Goal: find the biaxial strain in the (0001) plane that brings the volume per atom of MnTe (P6_3/mmc) to 22.99 Å³, give or take 0.04 Å³. Method: PBEsol, code: VASP. Runs are possible only at 0, +1.2, +2.4 and +3.6 %.

The first run, at +2.4 %, gives 22.73 Å³. The value so far is too low. Since stretching a crystal usually gives it more volume, the next setting to try is +3.6 %, which gives 23.01 Å³. That is close enough to 22.99 Å³ to count, so the search ends after two runs. Interpolation between our runs puts the exact value of 22.99 Å³ at roughly +3.51 %.